For CaO (rock salt), the aim is a volume per atom of 13.61 Å³ within 0.02 Å³, reached by varying the strain along [110] under uniaxial stress. The runs use r2SCAN+rVV10 in VASP 6.6.1. Runs can be carried out at -2.4, -1.2, 0, +1.2 and +2.4 %, and at no other setting.

A first calculation at 0 % yields 13.78 Å³. The value obtained so far is too high. Since stretching a crystal usually gives it more volume, the next run uses -1.2 %, which gives 13.69 Å³. A linear estimate from the last two results places the target near -2.3 %. The closest setting available, -2.4 %, yields 13.60 Å³. After three runs, the search ends at -2.4 %, where the value of 13.60 Å³ meets the target.